For TiCd2GeO6 (R3), the question is which biaxial strain in the (0001) plane yields a density of 6.21 g/cm³ within 0.01 g/cm³. Calculations with PBE, carried out in Quantum ESPRESSO, provide the answer. Calculations are available only at the following settings: -2, -1, 0, +1 and +2 %.

Starting at 0 %, the result is 6.08 g/cm³. The current value is too low, and the physics offers a clear guide here: stretching a crystal usually lowers its density. Following this, the search turns to -1 %, where the value is 6.15 g/cm³.

The last two runs, joined by a straight line, point to roughly -1.9 %. At -2 %, the closest setting available, the value is 6.21 g/cm³. The value falls within the tolerance, and the search stops here, having used three runs.

Taken together, the runs described above are shown in the table that follows, in the order they were completed.

\begin{tabular}{lr}
\hline
strain (\%) & density (g/cm³) \\
\hline
0 & 6.08 \\
-1 & 6.15 \\
-2 & 6.21 \\
\hline
\end{tabular}